### Matching a required transverse speed of sound within a set of crystals that contain boron

The task was to find which of 10 crystals that contain boron has a transverse speed of sound of 3.7 km/s, within 0.1 km/s. The transverse speed of sound was calculated for one candidate at a time with PBEsol in VASP 6.6.1.

The candidates and their known mean atomic mass were as follows.

```
candidate        mean atomic mass (u)
GaB3P4 (P-43m)                   28.3
AlInB2N4 (P3m1)                  27.4
B6SbP5 (P31m)                    28.5
LuB2 (P6/mmm)                    65.5
NdB6 (Pm-3m)                     29.9
GaBPN (Pmn2_1)                   31.4
Al2BAs3 (P3m1)                   48.3
Mg2HfB6 (R-3m)                   32.4
NiW2B2 (Immm)                    89.6
AlB3N4 (Cm)                      14.4
```

Among crystals that contain boron, earlier data showed mean atomic mass and transverse speed of sound mostly moving in opposite directions: a higher mean atomic mass usually meant a lower transverse speed of sound. Candidates were picked accordingly.

The search started with B6SbP5, which gave 6.2 km/s.

With the result too high, the search moved to a higher mean atomic mass: LuB2 (65.5 u), which gave 4.3 km/s.

Since the value exceeded the target, NiW2B2 was chosen for its higher mean atomic mass of 89.6 u. The result was 3.8 km/s.

This crystal fulfilled the target, 3.7 km/s, and the search ended after three runs.